### A target bulk modulus among crystals that contain carbon

Among 12 crystals that contain carbon, find one with a bulk modulus of 187.6 GPa to within 6.0 GPa. Each candidate needs its own PET-OMat-S calculation in UPET. The table shows the formation energy for every candidate, taken from earlier calculations.

```
candidate           formation energy (eV/atom)
NbW3C4 (Imm2)                          -0.1953
TaSiC2 (P-6m2)                          0.2891
Ta2WCN2 (P-6m2)                        -0.6586
ZrTaNbVC4 (R3m)                        -0.6124
Zr2HfCN2 (C2/m)                        -1.5720
Mn3In2Re3C2 (Pmmm)                      0.1739
Hf2VC3 (Immm)                          -0.7279
VSi3C4 (P3m1)                          -0.0874
Ta5MoC3N3 (Imm2)                       -0.6659
SiGe2C5 (I-42m)                         0.4278
Ti2Si3C5 (R3m)                         -0.1559
TaNb3C4 (C2/m)                         -0.5552
```

For crystals that contain carbon, earlier results link formation energy and bulk modulus. Where the formation energy is higher, the bulk modulus is mostly lower. That steers the search.

We begin with NbW3C4. It gives 350.2 GPa.

This is above the target. Next comes TaSiC2, whose formation energy is higher: 0.2891 eV/atom. It gives 189.5 GPa.

The search ends here. This crystal is the one.